For CoNi2Ru2Si10 (R3m), the pressure is sought at which the lattice parameter c equals 47.6627 Å, within 0.0500 Å. Calculations with PBEsol, carried out in VASP 6.6.1, provide the answer. The available settings are restricted to 0, 4, 8 and 12 GPa, and no intermediate values can be computed.

Starting at 0 GPa, one obtains 48.3558 Å. At this stage the result is too high. It is known that pressure usually shortens the lattice parameters, and the search therefore moves to 8 GPa, where the value is 47.8081 Å. A straight line through the last two runs reaches the target at about 10.1 GPa. The nearest available setting is 12 GPa, which gives 47.5717 Å. The search ends without a setting that satisfies the tolerance. The closest result, 47.5717 Å, belongs to 12 GPa. The target of 47.6627 Å lies between the results for 8 GPa and 12 GPa, and a straight line between them meets it at about 10.5 GPa.